Using PBEsol in VASP 6.6.1, we looked for the biaxial strain in the (11-20) plane at which the minimum direct gap of MgCdSeS (P3m1) comes to 1.20 eV, allowing a deviation of 0.01 eV. The available runs are restricted to 0, +0.5, +1 and +1.5 %, and intermediate settings were not computed.

We started at 0 %, which gives 1.29 eV. With the first run at an extreme setting giving too high a value, there was only one way to go, and +1 % was run next, giving 1.19 eV. This lies within the tolerance around the target of 1.20 eV, so the search ends after two runs.